The aim here is to find the share of S replaced by Se at which SnS2 (CdI2 type) has a lattice parameter c of 5.8296 Å, to within 0.0100 Å, using rVV10 in the unnamed plane-wave code. The choice is restricted to the settings 0, 12.5, 50, 87.5 and 100 %, since runs are possible at these values only.

A first calculation at 87.5 % yields 6.0294 Å. The result lies above the target. To learn which way to go, we add a run at 100 %, which gives 6.0495 Å. We went the wrong way, so the next run goes to 50 % instead. It gives 5.9692 Å. The last step went the right way but not far enough, so we continue to 12.5 %. It gives 5.8759 Å. We are heading in the right direction but are not there yet. A run at 0 %, further along, gives 5.8365 Å. This is close enough to the target of 5.8296 Å, within the tolerance, and the search ends after five runs.